Which of 12 crystals that contain tantalum has a bulk modulus of 173 GPa, to within 5 GPa? We calculate the bulk modulus with PET-OMat-S in UPET 0.3.1, one candidate at a time.

Below is the volume per atom of each candidate, taken from earlier calculations.

| candidate | structure | volume per atom (Å³) |
|---|---|---|
| Ta5W3 | Im-3m | 17.35 |
| Ta4Co7Ag | C2/m | 13.29 |
| TaMo3N4 | P-3m1 | 10.29 |
| TiTaCo9W | P3m1 | 11.67 |
| TaCoSi2 | Pmmm | 13.32 |
| TaNbCN | P-6 | 11.98 |
| Ta2NbMo3 | P4/mmm | 16.87 |
| Ta5MoC3N3 | Imm2 | 11.71 |
| Ta2Nb2CN3 | P4/mmm | 11.02 |
| TiTaAl2Co4 | P4/mmm | 12.67 |
| Zr2TaNbC2N2 | Pm | 11.81 |
| TaAlW5Mo | R3m | 16.20 |

We let earlier results for crystals that contain tantalum guide the choice. In those, a larger volume per atom mostly came with a lower bulk modulus.

Our first candidate, Ta4Co7Ag, has a bulk modulus of 203 GPa. Too high, then, and so the next candidate should have a larger volume per atom. We take TaCoSi2 (13.32 Å³) and find 176 GPa. This is the crystal we were looking for, and the search ends here after two runs.